The aim is to find the biaxial strain in the (001) plane at which BiTeS (C2/m) has a strain normal to the plane of 0.25 %, to within 0.02 %. Calculations use PBEsol in VASP 6.6.1. Runs are possible only at -2, -1, +1 and +2 %.

A first calculation at +2 % yields -0.08 %.

The value so far is too low. Since a crystal that is stretched in a plane usually gets thinner across it, the next setting is -1 %. It gives 0.04 %.

That moved toward the target but fell short. At -2 %, further on, the result is 0.26 %.

This value is within the tolerance of the target. The search took three runs in total.

By interpolation, a value of exactly 0.25 % corresponds to about -1.95 %.

All runs described above are listed here in order.

| strain (%) | normal strain (%) |
|---|---|
| 2 | -0.08 |
| -1 | 0.04 |
| -2 | 0.26 |